Reaching a set lattice parameter a in ZrHf2TiO8 (Pmm2) by changing the pressure

Target: a lattice parameter a of 3.494 Å for ZrHf2TiO8 (Pmm2), with a tolerance of 0.001 Å. We vary the pressure and calculate each case with PET-OMAD-S+D3(BJ) in UPET 0.3.1. Any run has to use one of 0, 1.5, 3 and 4.5 GPa. Settings in between are not available.

The first run, at 0 GPa, gives 3.500 Å. The value so far is too high. Since pressure usually shortens the lattice parameters, the next setting to try is 1.5 GPa, and it gives 3.494 Å. That lands within the tolerance around the target 3.494 Å, and we stop.